We look for the biaxial strain in the (0001) plane that brings the volume per atom of LiNbO3 (R-3) to 11.27 Å³. A deviation of 0.05 Å³ is allowed. The method is PBE, in SIESTA 5.4.2. We can run the calculation at -2.4, -1.2, 0, +1.2 and +2.4 % only.

The calculation at 0 % comes first. It gives 11.48 Å³. So far the value is too high. Since stretching a crystal usually gives it more volume, we move to −1.2 %. The result is 11.25 Å³. This is within the tolerance of the target value. We stop here after two runs. To hit 11.27 Å³ exactly, interpolation suggests a setting of about −1.10 %.